Tuning of the volume per atom of K2ZrWO6 (P4/mmm) by biaxial strain in the (100) plane

For K2ZrWO6 (P4/mmm), the biaxial strain in the (100) plane giving a volume per atom of 12.991 Å³ within 0.030 Å³ is located with PBEsol calculations in Quantum ESPRESSO. Runs are restricted to -2.4, -1.6, -0.8 and 0 %, and no other settings can be used.

At −1.6 %, a value of 12.829 Å³ is obtained.

It is known that stretching a crystal usually gives it more volume. With the current value too low, −0.8 % was therefore chosen next, and 13.002 Å³ was obtained.

This result lies within the tolerance of the target value, so no further runs were made.

An exact 12.991 Å³ would correspond to about −0.851 %, as interpolated between the runs.